### Selecting from crystals that contain germanium on the basis of minimum direct gap

The aim is to identify, from 12 crystals that contain germanium, a crystal whose minimum direct gap equals 0.59 eV with a tolerance of 0.10 eV. Candidates are calculated one after another with vdW-DF-cx in VASP. Prior to these calculations, all structures were relaxed using PBEsol.

The candidates and their known values of the mean atomic mass are given in the following table.

| candidate | structure | mean atomic mass (u) |
|---|---|---|
| GeSn3O8 | P-4m2 | 46.4 |
| SiGeO4 | P2_1/c | 27.5 |
| Hf3GeO8 | C2 | 61.3 |
| GeSnO4 | Pnc2 | 42.6 |
| Si3GeO8 | C2 | 23.7 |
| TiGeO4 | Cmmm | 30.7 |
| ZrGeO4 | P4/nbm | 38.0 |
| SiGe3Sn2N8 | Cm | 42.5 |
| Ti3GeO8 | C2 | 28.7 |
| CsGeI2Br | Pmm2 | 107.8 |
| Si2GeO6 | C222 | 25.0 |
| TiGeO4 | Pnc2 | 30.7 |

For crystals that contain germanium, earlier data suggest that the minimum direct gap is mostly smaller where the mean atomic mass is higher, which is used to direct the search. GeSnO4 is calculated first and gives 1.47 eV. As this exceeds the target, a crystal with a higher mean atomic mass is chosen next: Hf3GeO8, with 61.3 u, which gives 4.33 eV. The result for Hf3GeO8 moved away from the target, contrary to the rule of thumb, indicating that the mean atomic mass alone does not determine the outcome. The search therefore continues. Since the result lies above the target, the next candidate should have a higher mean atomic mass. The choice is CsGeI2Br (107.8 u), giving 0.58 eV. After three runs, CsGeI2Br is found to give 0.58 eV, within tolerance of the target.